Which of 9 crystals that contain arsenic has an estimated Vickers hardness of 3.67 GPa, within 0.08 GPa? I calculate the estimated Vickers hardness candidate by candidate with MACE-MPA-0 in MACE.

Known values of the formation energy, from earlier calculations, for each candidate:

| candidate | formation energy (eV/atom) |
|---|---|
| AlGaInSbAs2 (C2) | -0.2628 |
| Al7BSb4As4 (Pm) | -0.1226 |
| Ga10SbAsP8 (Pm) | -0.3729 |
| Al2Ga4As3P3 (P1) | -0.4456 |
| AlGa3Sb3As (R3m) | -0.1958 |
| Al3GaSbAs3 (Pmm2) | -0.3527 |
| Al4In2Sb3As3 (Cm) | -0.2421 |
| Al3BSb2As2 (Pmm2) | -0.0528 |
| Ga2In4As3P3 (P1) | -0.2773 |

For crystals that contain arsenic, earlier results show the formation energy and the estimated Vickers hardness mostly moving in opposite directions: a higher formation energy, a lower estimated Vickers hardness. I choose the candidates with this in mind. I begin with Al3GaSbAs3 and obtain an estimated Vickers hardness of 4.52 GPa. Since the result exceeds the target, I choose Al4In2Sb3As3, with a higher formation energy of -0.2421 eV/atom. It yields 3.67 GPa. The result is close enough to 3.67 GPa, so this crystal is my answer.